Using WC in Quantum ESPRESSO 7.5, we searched for the biaxial strain in the (001) plane at which the density of SnP (I4mm) equalled 5.74 g/cm³ within 0.01 g/cm³. Runs could be carried out only at -3, -2, -1 and 0 %, so the search was restricted to these settings.

The first run, at 0 %, gave 5.68 g/cm³.

Given a value that was too low, and given that stretching a crystal usually lowers its density, the search moved to -2 %. The calculation returned 5.82 g/cm³.

Treating the last two results as lying on a straight line gave an estimate of about -0.9 %, so the next run was made at -1 %, yielding 5.75 g/cm³.

With the result inside the tolerance around the target of 5.74 g/cm³, the search finished after three runs.